At which pressure does the density of H2SeC4N (P2_1/c) reach 2.56 g/cm³, within 0.01 g/cm³? To answer this, we ran rVV10 calculations in the unnamed code. The available runs cover 0, 0.5, 1 and 1.5 GPa, and nothing in between or beyond.

A first calculation at 1.5 GPa comes out at 2.62 g/cm³. So far the result is too high. We know that pressure raises the density, so the search moves to 1 GPa. That run gives 2.56 g/cm³. That is within the tolerance, so the search stops here.